Which of the crystals that contain osmium has the wanted volume per atom

We search 9 crystals that contain osmium for a volume per atom of 14.36 Å³, with a tolerance of 0.20 Å³. Candidates are calculated one by one using PET-OMAD-S in UPET 0.3.1. Each candidate's mean atomic mass is already available. The table lists it.

<table>
<tr><th>candidate</th><th>mean atomic mass (u)</th></tr>
<tr><td>ScOs2 (P6_3/mmc)</td><td>141.8</td></tr>
<tr><td>OsC2 (Pmmn)</td><td>71.4</td></tr>
<tr><td>TiOs (CsCl type)</td><td>119.0</td></tr>
<tr><td>CsOs2O6 (Fd-3m)</td><td>67.7</td></tr>
<tr><td>ZrOs (CsCl type)</td><td>140.7</td></tr>
<tr><td>OsO2 (rutile)</td><td>74.1</td></tr>
<tr><td>SrOs4Sb12 (Im-3)</td><td>135.9</td></tr>
<tr><td>RuOsSi2 (P4/mmm)</td><td>86.9</td></tr>
<tr><td>HfOs (CsCl type)</td><td>184.4</td></tr>
</table>

Within crystals that contain osmium, earlier results show that the volume per atom is mostly larger when the mean atomic mass is higher. Candidates are chosen with this in mind. The first candidate is OsC2. Its volume per atom comes out as 11.21 Å³. This is too low, so the next candidate has a higher mean atomic mass: TiOs, with 119.0 u. It gives 14.34 Å³. The result matches the target of 14.36 Å³, so this is the crystal sought. The search ends after two runs.